Which of 10 crystals that contain indium has a band gap of 1.77 eV, within 0.08 eV, was determined by calculating the band gap of the candidates one by one with G0W0@PBE in VASP. The atomic positions and cell parameters had been optimized with LDA before these calculations were performed.

The table below summarizes the mean atomic mass of the candidates, which was known prior to the search.

| candidate | structure | mean atomic mass (u) |
|---|---|---|
| Al3In2As5 | R3m | 68.5 |
| GaIn2AsP2 | P3m1 | 72.7 |
| AlInP2 | Pmc2_1 | 50.9 |
| InAlN2 | Pmc2_1 | 42.5 |
| Sc2AlInN4 | Pmm2 | 36.0 |
| Al2GaInN4 | I-4 | 36.8 |
| InPS4 | I-4 | 45.7 |
| Al4GaInN6 | P3m1 | 31.4 |
| InCuO2 | P6_3/mmc | 52.6 |
| ScGa2InO6 | P-3m1 | 39.5 |

Candidates were selected with the help of earlier results for crystals that contain indium, which show that a higher mean atomic mass mostly coincides with a smaller band gap. The first candidate was Sc2AlInN4, for which a band gap of 2.40 eV was obtained. A crystal with a higher mean atomic mass was required, since the result was too high. For InAlN2, with 42.5 u, the calculation yielded 2.55 eV. The value for InAlN2 runs against the assumed trend and lies further from the target, which shows that more than the mean atomic mass is involved. Further candidates were considered. As the value was too high, InCuO2 was taken next because of its higher mean atomic mass of 52.6 u. A value of 1.73 eV was obtained. This crystal is therefore the one that was sought, and the search was ended.